Task: among 9 crystals that contain oxygen, find one with a volume per atom of 9.31 Å³, within 0.40 Å³. Method: PBE+TS. Program: VASP 6.6.1. One candidate per run.

For every candidate, the mean atomic mass is known in advance. It is listed below.

```
candidate,mean atomic mass (u)
NaCrO2 (R-3m),26.7
BiClO (P4/nmm),86.8
BaTiO3 (P4mm),46.6
CdO (rock salt),64.2
CoO (WC type),37.5
BPO4 (I-4),17.6
Sr3SnO (Pm-3m),79.5
FeO (rock salt),35.9
TiO2 (P4_2/mnm),26.6
```

Among crystals that contain oxygen, a higher mean atomic mass mostly goes with a larger volume per atom, according to earlier results. We use this to choose the next candidate.

Start with CdO. The run gives 13.35 Å³.

The last result is too high, so the search moves to a lower mean atomic mass. CoO (37.5 u) gives 9.17 Å³.

This is the crystal we were looking for. No further candidate is needed.